For Al2GaInP4 (P-4m2), we search for the share of P replaced by Bi that gives a lattice parameter a of 3.96 Å within 0.01 Å, calculating each setting with PBE in VASP. Keep in mind that calculations are available only at 0, 6.25, 12.5 and 25 %, so the answer has to be one of these settings.

At 12.5 %, the first calculation yields 4.05 Å.

Too high. To learn which direction helps, we make a second run at 25 % and obtain 4.12 Å.

We moved away from the target, so the next run is at 6.25 %, in the opposite direction. It gives 4.01 Å.

Since the last step helped but did not reach the target, we push on to 0 % and get 3.97 Å.

This is within the tolerance, so the search stops here.